**Which of the crystals of space group P-6m2 that contain chlorine has the wanted volume per atom**

Goal: which of 8 crystals of space group P-6m2 that contain chlorine has a volume per atom of 12.4 Å³, within 0.5 Å³? Volume per atom calculated one candidate at a time, with PBE in CP2K 2026.2.

Mean atomic mass is already known for every candidate. Listed below.

| candidate | mean atomic mass (u) |
|---|---|
| Cs4SnPCl3 | 87.52 |
| NaInPCl | 51.06 |
| InCuPCl | 61.20 |
| Ti2NCl | 36.30 |
| InAgPCl | 72.28 |
| LiInPCl | 47.05 |
| Tl3BrCl2 | 127.32 |
| KGeAsCl2 | 51.51 |

Earlier results on crystals of space group P-6m2 that contain chlorine: mean atomic mass and volume per atom mostly rise together. A higher mean atomic mass usually means a larger volume per atom. This guides which candidate to try. Began with Tl3BrCl2, which gives 36.2 Å³. Over target, so lower mean atomic mass next. Candidate InCuPCl, mean atomic mass 61.20 u. Result: 24.2 Å³. Too high. Next comes Ti2NCl, whose mean atomic mass is lower at 36.30 u. Its result is 12.6 Å³. This is the one. We stop here.